Of 12 crystals of three elements, which reaches a mean nearest-neighbour distance of 2.05 Å (tolerance 0.02 Å)? Each candidate is calculated in turn with MACE-MPA-0 in MACE 0.3.16. Candidates with their known mean atomic mass:

```
candidate	mean atomic mass (u)
Al3Ga2N5 (R-3m)	29
CoNiAg (P3m1)	75
La4P2O3 (P-6m2)	74
HgPbSe2 (P3m1)	141
LaNbS4 (C2/c)	60
FeCoSn2 (P6/mmm)	88
Cr2AlGe (P6_3/mmc)	51
HfMoSi4 (F222)	64
Zr3HfO8 (C2/m)	48
TaInB4 (Pmmm)	57
CoNiCu2 (Pmmm)	61
Al2Ni9Ge (P4/mmm)	55
```

Among crystals of three elements, those with a higher mean atomic mass have mostly had a larger mean nearest-neighbour distance in earlier results. The choice follows this trend. First run on Al2Ni9Ge: 2.51 Å. Since the value is above the target, Al3Ga2N5 follows, with its lower mean atomic mass of 29 u. It gives 2.06 Å. The target was 2.05 Å, and this crystal meets it. Search stopped after two runs.